## Locating the pressure at which TiO2 (I4_1/amd) attains a prescribed volume per atom

This section follows a search for the pressure that gives TiO2 (I4_1/amd) a volume per atom of 10.82 Å³, within 0.03 Å³, the volume per atom being calculated with PBEsol in VASP. Runs are possible at no settings other than 0, 3, 6, 9 and 12 GPa, so the question can be answered only to within the spacing of this set.

Starting at 0 GPa, one obtains 11.35 Å³. It is known that pressure lowers the volume per atom. With the current value too high, this fixes the side on which the search must continue, and the run with 6 GPa returned 10.99 Å³. On a linear estimate based on the last two runs the target lies at roughly 8.8 GPa. Of the settings available, 9 GPa comes closest, and there the result is 10.82 Å³. The result falls within the tolerance of the target, and the search is complete after three runs.